Which of 17 crystals that contain sulfur has a minimum direct gap of 2.26 eV, within 0.08 eV? We answer this by calculating one candidate at a time with PW91 in PySCF 2.15.1. The calculations used structures that had first been relaxed with PBE. The table below lists the mean atomic mass of each candidate, which is already known.

```
candidate,mean atomic mass (u)
HgS (P3_221),116.33
MgS (rock salt),28.18
Pb6Te3Se2S (C2/m),151.33
LaCuSO (P-6m2),62.63
Ge2SnTe2S (Cm),91.87
Ge6Te3Se2S (C2/m),84.05
CaPbS2 (P4/mmm),77.85
Cd4TeSe2S (Pm),95.91
Pb4SeS3 (R-3m),125.49
K2Hg3Ge2S8 (C2),72.11
Cd3TeSeS (Imm2),95.98
CdS (wurtzite),72.23
GeSeS (Cc),61.22
Pb5Te4S (I4/mmm),157.85
Si3SnS8 (C2),38.29
ZnS (wurtzite),48.72
Cs4SnS4 (P-43m),86.51
```

The choice is guided by earlier results for crystals that contain sulfur. In those, crystals with a higher mean atomic mass mostly show a smaller minimum direct gap.

The first candidate is LaCuSO. Its minimum direct gap comes out as 0.23 eV. Too low. The next candidate should have a lower mean atomic mass, so we take MgS, whose mean atomic mass is 28.18 u. Result: 3.54 eV. A straight line through the last two results puts the target at a mean atomic mass of about 41.50 u. Of the remaining candidates, Si3SnS8 (38.29 u) comes nearest. It gives 2.27 eV. This crystal is therefore the one we were looking for, and the search ends after three runs.